Find, with rigid-ion Morse in LAMMPS 22 Jul 2025, the share of Si replaced by Ti that gives SiO2 (P6_3/mmc) a volume per atom of 18.38 Å³ within 0.30 Å³. Runs are possible only at 0, 25, 50, 75 and 100 %.

The run at 75 % comes out at 21.61 Å³. This is too high. To find the direction, a second run at 50 % gives 20.01 Å³.

A straight line through the last two runs reaches the target near 25 %. The nearest available setting, 25 %, gives 18.48 Å³. The target of 18.38 Å³ is met within the tolerance, and the search stops here.

The runs are listed below in the order in which they were made.

\begin{tabular}{lr}
\hline
share replaced (\%) & volume per atom (Å³) \\
\hline
75 & 21.61 \\
50 & 20.01 \\
25 & 18.48 \\
\hline
\end{tabular}